The question is which of 13 crystals of space group P4mm has a density of 4.629 g/cm³, within 0.300 g/cm³. The density is calculated for one candidate at a time with PBE in the unnamed plane-wave code. For each candidate, the mean atomic mass is already available:

```
candidate  mean atomic mass (u)
Nb3ReTe                     119
HgPbH3                       82
K2Ru2B                       58
BeH2                          4
MgCd2SO2                     52
BiTe3O                      122
YbBi                        191
YGa3Te                       85
HgPt3Ru                     177
MgO                          20
Be4Ga2C                      27
PbTe                        167
InCd3O                       94
```

For crystals of space group P4mm, earlier results show that a higher mean atomic mass mostly goes with a higher density. This was used to guide the choice.

BiTe3O was calculated first and gives 7.100 g/cm³.

The value is too high. A candidate with a lower mean atomic mass, HgPbH3 at 82 u, was calculated next and yields 8.718 g/cm³.

The result for HgPbH3 moved away from the target, against the rule of thumb, so mean atomic mass is evidently not all that matters. The search is continued. To bring the result down, BeH2 was tried, having a lower mean atomic mass of 4 u. It gives 0.898 g/cm³.

From a straight line through the two most recent results, a mean atomic mass of about 41 u is expected to meet the target. MgCd2SO2, with 52 u, is nearest among those left and yields 4.517 g/cm³.

The result lies within tolerance, so this is the crystal being searched for.